## Which of the crystals of three elements has the wanted density?

I searched 13 crystals of three elements for one with a density of 3.4 g/cm³, allowing 0.3 g/cm³ either way. The density of each candidate came from a separate WC calculation in SIESTA 5.4.2. What we did know from the start is the mean atomic mass of each crystal:

```
candidate,mean atomic mass (u)
LuTaO4 (P-4m2),70.0
YSc2N3 (P-3m1),36.8
TaWN2 (P-3m1),98.2
La2PdO4 (I4/mmm),64.0
Sr2CaS3 (P-3m1),51.9
RuWO4 (Cmmm),58.2
LiPdSn2 (Heusler),87.7
Ti2NiMo (P4/mmm),62.6
In4AsP3 (Pm),78.4
ScAl3N4 (P-43m),22.7
HfSnO4 (Cmmm),60.2
MgZn2O3 (I-4m2),33.8
MgHgTe2 (P-4m2),120.0
```

The choice is guided by earlier results for crystals of three elements: in those, a higher mean atomic mass mostly came with a higher density. Starting with Ti2NiMo, the calculated density is 7.2 g/cm³. This is more than the target, which points toward a lower mean atomic mass. MgZn2O3, with 33.8 u, gives 4.7 g/cm³. The result is above the target. I therefore moved to a crystal with a lower mean atomic mass, namely ScAl3N4 (22.7 u), which gives 3.3 g/cm³. That is close enough to 3.4 g/cm³, so the search stops with this crystal.